This section looks for a crystal among 15 crystals that contain aluminium whose minimum direct gap is 1.4 eV, within 0.2 eV. Candidates are calculated one after another with GLLB-SC in GPAW 26.7.0. The geometries come from an earlier relaxation with PBE. Already available for all candidates is the mean atomic mass, given in this table.

| candidate | structure | mean atomic mass (u) |
|---|---|---|
| AlGa3As3P | Amm2 | 61.49 |
| AlB2N3 | Cm | 15.10 |
| AlGa2Sb3 | P3m1 | 88.62 |
| Al3In2BN6 | P3m1 | 33.79 |
| AlIn2As3 | I-4m2 | 80.23 |
| TaNbAl2N4O2 | P1 | 41.58 |
| Al5InN6 | P3m1 | 27.81 |
| ScAlN2 | R-3m | 24.99 |
| ScAl2BiO6 | R3 | 40.39 |
| AlGa2N3 | P3m1 | 34.74 |
| Al2S3 | R-3c | 30.03 |
| AlGa2N3 | I-4m2 | 34.74 |
| Al5InSb6 | P31m | 81.69 |
| AlAgO2 | R-3m | 41.71 |
| AlHO2 | Pmn2_1 | 15.00 |

Earlier results for crystals that contain aluminium show that those with a higher mean atomic mass mostly have a smaller minimum direct gap. This guides the choice of candidates.

1. First in line is Al5InN6, with a minimum direct gap of 2.6 eV.
2. With the result too high, ScAl2BiO6 follows, having a higher mean atomic mass of 40.39 u. It gives 5.2 eV.
3. Contrary to the rule of thumb, ScAl2BiO6 took the value further from the target. Clearly mean atomic mass does not decide everything, and the search continues. With the result too high, AlIn2As3 follows, having a higher mean atomic mass of 80.23 u. It gives 0.7 eV.
4. Since the value is below the target, a candidate with a lower mean atomic mass is chosen: AlGa3As3P, at 61.49 u. Its result is 1.4 eV.

The search ends here, since this crystal meets the target of 1.4 eV.